### Finding the biaxial strain in the (0001) plane that gives WN (WC type) a chosen volume per atom

At which biaxial strain in the (0001) plane does the volume per atom of WN (WC type) reach 10.245 Å³, within 0.010 Å³? This section answers the question with r2SCAN calculations in VASP 6.6.1. The set of allowed settings is limited to -2.25, -1.5, -0.75 and 0 %.

At -0.75 %, the first run gives a value of 10.172 Å³. We know that stretching a crystal usually gives it more volume. With the current value too low, this points to 0 % as the next setting, which gives 10.252 Å³. With this result close enough to 10.245 Å³, the search ends after two runs.